Among 10 crystals that contain strontium, I look for one whose formation energy is -1.6820 eV/atom within 0.0600 eV/atom. Each candidate gets its own SevenNet-l3i5 calculation in SevenNet.

The table below lists the mean atomic mass of each candidate, which is already known.

| candidate | mean atomic mass (u) |
|---|---|
| Ba3SrNb2Al2O12 (I4mm) | 46.57 |
| Sr2ZrTiO6 (P4/mmm) | 41.03 |
| SrCaTi2O6 (P4/mmm) | 31.94 |
| Ba2SrZr3O9 (P-3m1) | 52.00 |
| Sr2PtSO6 (C2/m) | 49.84 |
| Sr4P2O (I4/mmm) | 61.20 |
| SrBiSbO6 (P312) | 57.15 |
| SrCaSn2O6 (I-42m) | 46.11 |
| Sr2TaSnO6 (P4/mmm) | 57.09 |
| BaSr2Zr2Nb2O12 (R3m) | 45.94 |

The choice follows what earlier results show for crystals that contain strontium, namely that the formation energy tends to rise with the mean atomic mass.

I start with Ba2SrZr3O9, which gives -3.2169 eV/atom.

Below the target. A crystal with a higher mean atomic mass comes next, Sr4P2O with 61.20 u, giving -1.5497 eV/atom.

A straight line through the last two results puts the target at a mean atomic mass of about 60.47 u. Of the candidates left, SrBiSbO6 comes nearest, with 57.15 u, and it gives -1.6409 eV/atom.

That matches the target of -1.6820 eV/atom within the tolerance, and I stop after three runs.